For CoSi (CsCl type), the aim is to find the share of Si replaced by Ge at which the volume per atom becomes 11.24 Å³, within 0.08 Å³. This was done with PBEsol, using VASP. Keep in mind that we can run it at 0, 25, 50, 75 and 100 %, and at no other setting.

I started at 100 %, which gave 11.97 Å³.

The first run was at one end of the available settings, and its result came out too high. That leaves only the settings on one side, so the next run used 50 %, which gives 11.21 Å³.

This result is close enough to 11.24 Å³, so no further runs are needed. The search took two runs in total.